Calculations with r2SCAN+D4 in VASP are made for one candidate at a time to find which of 8 films with (100) faces has an ionisation energy of 5.383 eV to within 0.030 eV. The geometries were taken from a previous relaxation with PBE.

For each candidate, the band gap from earlier calculations is as follows.

| candidate | crystal structure | film | band gap (eV) |
|---|---|---|---|
| Cd2HgTe3(100) | I-4m2 | 7.1 Å | 1.4 |
| MgO(100) | P4_2/mnm | 13.9 Å | 3.5 |
| Al5As2P3(100) | – | 8 Å, As at the surface | 1.7 |
| Li2SO4(100) | P2_1/c | 8.1 Å | 6.6 |
| CaMgH4(100) | P2_1/m | 11.5 Å | 3.1 |
| Al5SbAsP3(100) | – | 8 Å, Sb at the surface | 1.5 |
| LaCuSO(100) | P4/nmm | 8.0 Å | 1.9 |
| Zn4HgTeSe4(100) | Imm2 | 6.3 Å | 1.6 |

The choice of candidates follows a trend seen earlier for films with (100) faces. Where the band gap is larger, the ionisation energy is mostly higher as well.

Run 1: Al5As2P3(100), 5.889 eV.

This is too high, so a crystal with a smaller band gap is next: Cd2HgTe3(100), with 1.4 eV. It gives 5.398 eV.

The value agrees with 5.383 eV within tolerance, which identifies this crystal as the one being searched for.